### The share of Nb replaced by Ta at which Nb (bcc) attains a chosen density

The aim here is to find the share of Nb replaced by Ta at which Nb (bcc) has a density of 11.7 g/cm³ to within 0.4 g/cm³. We address this with r2SCAN in VASP 6.6.1. Runs are available at 0, 25, 50, 75 and 100 % and at no other settings.

The first run, at 50 %, gives 12.5 g/cm³. The value lies above the target. With only one point we cannot tell the direction, so we tried 0 % next and obtained 8.4 g/cm³. Between 0 % and 50 % the result passes the target. A run at 25 %, within that range, gives 10.5 g/cm³. The target of 11.7 g/cm³ is bracketed by the results for 25 % and 50 %, adjacent settings, but both miss the tolerance. The best available choice is 50 %, giving 12.5 g/cm³. Drawing a straight line between the two results, the target would be reached at about 40 %.